Using PBE in VASP 6.6.1, candidates among 12 crystals that contain indium are calculated one by one until one has an elastic constant C33 within 9.00 GPa of 189.32 GPa.

Given data: the volume per atom of every candidate, taken from earlier calculations.

```
candidate   structure  volume per atom (Å³)
AlGaIn2As4      P-4m2                26.463
Al2GaInO6          R3                10.127
Ga2InAs3       P6_3mc                25.713
GaInN2           P3m1                13.907
ScInN2          P-4m2                15.342
Y2Sc2InN5      I4/mmm                13.225
InCuTe2          P3m1                31.276
InP          wurtzite                26.437
InBN2           P-4m2                10.189
AlInAs2          P3m1                26.411
InBSbP            R3m                22.345
Sc2AlInN4        P3m1                13.937
```

For crystals that contain indium, earlier results suggest that a larger volume per atom mostly comes with a lower elastic constant C33. The candidates are picked with this in mind.

The search begins with InBSbP, which gives 169.56 GPa. Below the target: a smaller volume per atom is needed, and ScInN2, at 15.342 Å³, gives 158.59 GPa. The rule of thumb fails for ScInN2, whose result moved away from the target. Since volume per atom does not settle it alone, the search goes on. To bring the value up, Y2Sc2InN5 is taken next, since its volume per atom is smaller (13.225 Å³). The result is 301.98 GPa. Next comes Sc2AlInN4, whose volume per atom of 13.937 Å³ is nearest to 14.888 Å³, where a straight line through the last two results reaches the target. It gives 193.42 GPa. Here the crystal meets the target of 189.32 GPa, and no further candidates need checking.